We want to find the biaxial strain in the (001) plane that brings the density of states near the Fermi level of RuO2 (rutile) to 0.515 states/eV per atom, with a tolerance of 0.008 states/eV per atom, using PBE calculations in GPAW 26.7.0. The calculations were done on structures relaxed beforehand with a separate method, PBEsol. Only the settings -3, -1.5, 0, +1.5 and +3 % are open to calculation, so the search proceeds over this list alone.

The first run, at 0 %, gives 0.569 states/eV per atom. The value is above the target. Since one run alone does not show the direction, we try +3 % next and obtain 0.765 states/eV per atom.

Drawing a straight line through the last two results, we expect the target near −0.8 %. We therefore run at −1.5 %, the closest setting available, and obtain 0.538 states/eV per atom. We are closer but not yet there, so we continue in the same direction to −3 %, where we find 0.519 states/eV per atom. This falls within the tolerance, and with it the search ends after four runs in all.